In this example we search for a value of the biaxial strain in the (001) plane. At that value, the density of KNiF3 (cubic perovskite) should be 3.86 g/cm³, give or take 0.01 g/cm³. We use PBE in Quantum ESPRESSO for every run. Only the following settings can be chosen for a run: -0.75, 0, +0.75 and +1.5 %.

We begin at 0 %. The first run gives 3.81 g/cm³.

The current value is too low. Here the physics helps, since stretching a crystal usually lowers its density. The next setting is therefore -0.75 %. It gives 3.85 g/cm³. With 3.85 g/cm³ at -0.75 %, we are within the tolerance. So -0.75 % is our result. The search needed two runs.